At which pressure does the mean nearest-neighbour distance of LuZrAu3Pt (Cm) come to 2.8320 Å, within 0.0030 Å? To answer this, PBE calculations are run in the unnamed plane-wave code at several settings. Calculations are possible at 0, 4, 8 and 16 GPa. Settings in between these values are not covered.

Starting at 0 GPa, the calculation returns 2.8634 Å. A result that is too high can be corrected with a known relation, namely that pressure usually brings the atoms closer together. Following it, the search continues at 4 GPa, which gives 2.8489 Å. From the last two runs, a linear estimate puts the target at about 8.7 GPa. The run is made at 8 GPa, the nearest available setting, and gives 2.8335 Å. This value matches 2.8320 Å within the tolerance, which ends the search.